**Finding the biaxial strain in the (001) plane that gives Sn6Te2Se3S (C2/m) the wanted strain normal to the plane**

The strain normal to the plane of Sn6Te2Se3S (C2/m) should come to 2.038 %, within 0.200 %. I searched for the biaxial strain in the (001) plane that does this, using r2SCAN in VASP 6.6.1. We can only run it at -2.4, -1.2, +1.2 and +2.4 %.

At −1.2 %, the result was 0.997 %.
So far the value is too low. Since a crystal that is stretched in a plane usually gets thinner across it, the next setting should be −2.4 %. It gives 2.113 %.
This lies within the tolerance of the target. The search took two runs.
Interpolating between runs, exactly 2.038 % would be reached at about −2.32 %.